At what strain along [0001] under uniaxial stress does the minimum direct gap of GaAl3N4 (P3m1) come to 5.471 eV, within 0.020 eV? I answered this with PBE0 calculations in VASP 6.6.1. Before these calculations, the structures were relaxed using a different method, LDA. The calculations were limited to the settings -0.8, 0, +0.8 and +1.6 %. Any answer therefore refers to one of these values rather than to a point in between.

Starting at +0.8 % gives a value of 5.520 eV. Since this is too high and a single run gives no direction, a second run followed at 0 %, giving 5.601 eV.

The last two runs, joined by a straight line, point to about +1.28 %. At +1.6 %, the closest setting to that, the value is 5.429 eV. The search found no setting within the tolerance. The results for +0.8 % and +1.6 %, which are neighbours, lie on either side of the target of 5.471 eV. Of these, +1.6 % is closer, with 5.429 eV. By linear interpolation, the target would be reached at about +1.23 %.